# Finding the share of Ba replaced by Ca that gives BaTiO3 (cubic perovskite) a chosen volume per atom

The target is a volume per atom of 12.230 Å³ for BaTiO3 (cubic perovskite), with a tolerance of 0.070 Å³. We vary the share of Ba replaced by Ca and calculate each setting with SevenNet-0 in SevenNet. For this question the available settings are 0, 25, 50, 75 and 100 %. Intermediate values cannot be run.

We start at 75 % and obtain 12.097 Å³.

The value is below the target. With only one point we cannot tell the direction, so we try 100 % next and get 11.762 Å³.

The direction was wrong. Going to the other side, to 25 %, gives 12.794 Å³.

With the target between the values at 25 % and 75 %, we choose 50 % next and obtain 12.443 Å³.

The search ends without a match. The target of 12.230 Å³ falls between the results for 50 % and 75 %, which are neighbours among the available settings, yet both miss it by more than the tolerance. Of the two, 75 % comes closest at 12.097 Å³. Interpolating linearly, the target would be reached at about 65 %.